Screening crystals of space group Imm2 that contain phosphorus by band gap

We search 10 crystals of space group Imm2 that contain phosphorus for one with a band gap of 1.48 eV, within 0.06 eV. Each candidate is calculated in turn with LDA in CP2K 2026.2. The crystal structures were relaxed beforehand with PBE. Each candidate's mean atomic mass is available in advance, as listed below.

\begin{tabular}{lr}
\hline
candidate & mean atomic mass (u) \\
\hline
In5As3P2 & 86 \\
In7AsP6 & 76 \\
Al4GaIn2P7 & 45 \\
Ga5AsP4 & 55 \\
Al3As2P & 44 \\
Al3Ga2As2P3 & 46 \\
Ga2In3As4P & 81 \\
AlGa2P3 & 43 \\
B5P3N2 & 17 \\
Ga3As2P & 65 \\
\hline
\end{tabular}

In earlier results for crystals of space group Imm2 that contain phosphorus, a higher mean atomic mass usually came with a smaller band gap. The search makes use of this.

1. The search begins with AlGa2P3. Its calculated band gap is 1.57 eV.
2. The result is above the target. Next is Al3Ga2As2P3, with a higher mean atomic mass of 46 u, which gives 1.48 eV.

So this is the crystal that matches the target of 1.48 eV, and the search ends.